At which strain along [111] under uniaxial stress does the bulk modulus of BAs (zinc blende) come to 138.7 GPa, within 1.0 GPa? I tried to answer this with PBEsol calculations in Quantum ESPRESSO. The settings available to me were limited to 0, +1.5, +3 and +4.5 %.

The first calculation, at +4.5 %, comes out at 119.3 GPa. Because I had started at an extreme setting and fallen short, there was only one direction left to go. I moved to +3 % and obtained 126.5 GPa. The linear estimate from the last two runs is about +0.5 %. The nearest setting I can use is 0 %, which gives 139.3 GPa. That result lies within the tolerance, so three runs were all it took.